## A crystal with the wanted density among crystals of space group P4/mmm

Goal: among 12 crystals of space group P4/mmm, find one with a density of 3.400 g/cm³ (tolerance 0.300 g/cm³). Each candidate is calculated separately in SIESTA at the PBEsol level. For each candidate the table gives the mean atomic mass, which is known beforehand.

| candidate | mean atomic mass (u) |
|---|---|
| NbVC2 | 42.0 |
| SrAl2PbO6 | 44.5 |
| ScH2F | 16.5 |
| Li3La | 39.9 |
| ZrTaCN | 74.5 |
| Rb2CdPbCl6 | 70.3 |
| AgAu2N | 129.0 |
| NaSnBr2F | 64.1 |
| Co7Cu | 59.5 |
| SrLa | 113.3 |
| CaTiSO2 | 30.4 |
| CdPbTe2 | 143.7 |

Earlier results for crystals of space group P4/mmm show that those with a higher mean atomic mass mostly have a higher density. This guides the choice. First candidate: ZrTaCN, with a density of 10.841 g/cm³. Since the value is too high, a crystal with a lower mean atomic mass is chosen next. This is CaTiSO2, with 30.4 u, and it gives 3.481 g/cm³. Search ends at CaTiSO2, which gives 3.481 g/cm³.